**A target mean nearest-neighbour distance among crystals of space group R-3**

Question: which of 9 crystals of space group R-3 has a mean nearest-neighbour distance of 2.005 Å, within 0.040 Å? The mean nearest-neighbour distance is calculated with PET-OMat-S in UPET 0.3.1, one candidate at a time. For all candidates, the mean atomic mass is already available:

| candidate | mean atomic mass (u) |
|---|---|
| MgSiSe3 | 57.9 |
| MgMnO3 | 25.4 |
| Al10CoMo | 35.4 |
| Li2BiSbS6 | 53.7 |
| Gd2MnAlO6 | 49.2 |
| Li2MoGeO6 | 27.8 |
| YAlO3 | 32.8 |
| BaTiB2O6 | 30.3 |
| MnCrC2O6 | 22.7 |

In earlier results for crystals of space group R-3, mean atomic masses and mean nearest-neighbour distances mostly rise together. A higher mean atomic mass thus suggests a larger mean nearest-neighbour distance.

First candidate: Li2MoGeO6, with 1.926 Å.

The value falls short of the target, so the choice moves to a higher mean atomic mass. BaTiB2O6 (30.3 u) gives 1.583 Å.

BaTiB2O6 moved the result away from the target, against the rule of thumb. So mean atomic mass is not all that counts. The search continues. To raise the result, the next crystal has a higher mean atomic mass: Gd2MnAlO6, 49.2 u, giving 1.998 Å.

This matches the target of 2.005 Å, so this crystal is the one sought. The search ends after three runs.